Looking through crystals that contain aluminium for a given band gap

So here's the problem: of 13 crystals that contain aluminium, which one has a band gap of 2.45 eV, to within 0.10 eV? We'll compute the band gap one candidate at a time, with LAK in VASP. We took the structures as relaxed with PBE and then ran the calculations on them. We start with the mean atomic mass, which is known for all of them.

```
candidate             mean atomic mass (u)
YAl2Ga4InN8 (Cm)                      40.5
AlSn2N (P6_3/mmc)                     69.6
AlGaIn4As6 (C222)                     83.8
AlGaCu2Se4 (I-4)                      67.5
Al2Ga3Sb5 (I-4m2)                     87.2
AlNi (WC type)                        42.8
Al4Ga4P7N (Cm)                        38.6
Sc2Al3InN6 (C2/m)                     30.8
Al2CuAuO4 (P-6m2)                     47.3
Al2TlCuO4 (P-6m2)                     48.2
Y2AlN3 (Immm)                         41.1
Al2Ga3InAs4N2 (Cm)                    58.8
AlH3Se3 (P2_12_12_1)                  38.1
```

Earlier results for crystals that contain aluminium show that those with a higher mean atomic mass mostly have a smaller band gap. That gives us a way to choose the next candidate.

For the first run we take AlNi and get 0.00 eV.

We're under the target, so the next candidate should have a lower mean atomic mass. Sc2Al3InN6 has 30.8 u, and it comes out at 2.85 eV.

Fitting a straight line through the last two results gives a mean atomic mass near 32.5 u. We pick AlH3Se3, at 38.1 u, the nearest one left, and get 2.35 eV.

This is close enough to the target of 2.45 eV, so the search can stop with this crystal.